This page tracks a search among 12 crystals that contain barium. The goal is a bulk modulus of 138.3 GPa, give or take 4.0 GPa. Candidates are calculated one by one with SevenNet-l3i5 in SevenNet. We already have formation energies for all candidates from earlier calculations. They are listed below.

\begin{tabular}{lrr}
\hline
candidate & structure & formation energy (eV/atom) \\
\hline
Ba2TiPbO6 & Fm-3m & -2.390 \\
BaRuO3 & cubic perovskite & -1.708 \\
BaMnCoAs2 & I-4m2 & -0.623 \\
BaPbO3 & cubic perovskite & -1.682 \\
BaSrCuO3 & Pmmn & -2.010 \\
BaSrNb2O6 & Fm-3m & -2.759 \\
BaCaHf2O6 & P4/mmm & -3.314 \\
RbBaFe4As4 & Cmmm & -0.449 \\
BaCaZr2O6 & P4/mmm & -3.147 \\
BaSn2PbO6 & Amm2 & -1.772 \\
BaHf2SnO6 & P4/mmm & -2.899 \\
BaCaHf2O6 & Pm & -3.329 \\
\hline
\end{tabular}

The choice is guided by earlier results for crystals that contain barium. They show that a higher formation energy mostly comes with a lower bulk modulus.

First up is BaSrCuO3, with a bulk modulus of 87.0 GPa. Since the value is too low, we look for a lower formation energy. BaCaZr2O6 has -3.147 eV/atom. It gives 152.0 GPa. A linear estimate from the last two points suggests a formation energy near -2.907 eV/atom. The closest remaining crystal is BaHf2SnO6, at -2.899 eV/atom. The result is 160.6 GPa. With BaHf2SnO6, the value moved away from the target. This shows that the formation energy is only a rough guide. Since the value is too high, we look for a higher formation energy. Ba2TiPbO6 has -2.390 eV/atom. It gives 137.3 GPa. This crystal meets the target of 138.3 GPa within the tolerance. We stop here, after four runs.